### Which of the crystals of space group Cm has the wanted maximum zone-centre phonon frequency without LO shift

We search 11 crystals of space group Cm for one with a maximum zone-centre phonon frequency without LO shift of 360.12 cm⁻¹, within 20.00 cm⁻¹. Each candidate is calculated separately with PET-MAD-S 1.6 in UPET 0.3.1. We already have the volume per atom of every candidate from earlier calculations. The table shows them.

| candidate | volume per atom (Å³) |
|---|---|
| ScAl4InN6 | 11.726 |
| Mg2Cd3Te4S | 32.166 |
| Mg2Zn3Te4S | 28.287 |
| Si5GeSn2 | 23.792 |
| GaSi11 | 15.527 |
| CdGe2SnN4 | 13.584 |
| AlB3As2N2 | 10.947 |
| GaIn4Sb5 | 33.696 |
| HfWN | 13.417 |
| Mg2Hg3Te4S | 32.441 |
| AlGa3Sb2As2 | 25.994 |

Earlier results show a trend for crystals of space group Cm. A larger volume per atom usually comes with a lower maximum zone-centre phonon frequency without LO shift. We choose candidates with this in mind. First candidate: ScAl4InN6, with 732.65 cm⁻¹. The value is above the target. We move to a larger volume per atom and try AlGa3Sb2As2 (25.994 Å³), which gives 354.82 cm⁻¹. The target is met by AlGa3Sb2As2, at 354.82 cm⁻¹, after two runs.